### Adjustment of biaxial strain in its plane to reach a prescribed mean nearest-neighbour distance for BN (single layer)

For BN (single layer), the biaxial strain in its plane giving a mean nearest-neighbour distance of 1.468 Å within 0.002 Å is located with PBE calculations in GPAW 26.7.0. Runs are restricted to -1.5, -0.75, 0, +0.75 and +1.5 %, and no other settings can be used.

Starting at 0 %, the result is 1.450 Å. It is known that stretching a crystal usually moves its atoms apart. With the current value too low, +1.5 % was therefore chosen next, and 1.472 Å was obtained. The target lies between the results at 0 % and +1.5 %, so +0.75 % is tried next. It gives 1.461 Å. The search ends without a match. The results for +0.75 % and +1.5 %, which are adjacent settings, bracket 1.468 Å, yet both fall outside the tolerance. +1.5 % comes closest, at 1.472 Å. Linear interpolation places the target at roughly +1.23 %.